**Picking one of the crystals that contain gallium by its maximum zone-centre phonon frequency without LO shift**

The goal is to find which of 15 crystals that contain gallium has a maximum zone-centre phonon frequency without LO shift of 214.34 cm⁻¹, within 20.00 cm⁻¹. The maximum zone-centre phonon frequency without LO shift is calculated with LDA in the unnamed code, one candidate at a time. The following table gives the mean atomic mass of each candidate, which is already known.

| candidate | mean atomic mass (u) |
|---|---|
| GaIn3P4 (I-43m) | 67.3 |
| GaBiTeO2 (I4mm) | 87.7 |
| AlGa2P3 (Cc) | 43.2 |
| YSc2Ga2N5 (Imm2) | 38.8 |
| Ga2O3 (R-3c) | 37.5 |
| MnGaNiRh (Pmmm) | 71.6 |
| GaAg3 (Cu3Au type) | 98.3 |
| GaIn3Se4 (I-42m) | 91.3 |
| Ga2InP3 (Cc) | 57.9 |
| Ga2BiN3 (P3m1) | 65.1 |
| Al3GaO6 (R3) | 24.7 |
| GaNiAs (half-Heusler) | 67.8 |
| GaIn3Te4 (I-42m) | 115.6 |
| AlGa3SbP3 (Pmm2) | 56.4 |
| Al2GaInN4 (I-4) | 36.8 |

We use a trend to guide the search. For crystals that contain gallium, earlier results link a higher mean atomic mass to a lower maximum zone-centre phonon frequency without LO shift in most cases.

1. The search begins with GaIn3P4. Its maximum zone-centre phonon frequency without LO shift is 308.89 cm⁻¹.
2. The value lies above the target. A crystal with a higher mean atomic mass is therefore next. This is MnGaNiRh, at 71.6 u. The result is 275.84 cm⁻¹.
3. Since the value is too high, the search moves to a higher mean atomic mass. The next candidate is GaBiTeO2, with 87.7 u. It gives 491.06 cm⁻¹.
4. The rule of thumb did not work for GaBiTeO2. Its result moved away from the target. Clearly, the mean atomic mass is not the only factor. The search goes on. Since the value is too high, the search moves to a higher mean atomic mass. The next candidate is GaIn3Te4, with 115.6 u. It gives 202.70 cm⁻¹.

This crystal meets the target. No further candidates need to be checked.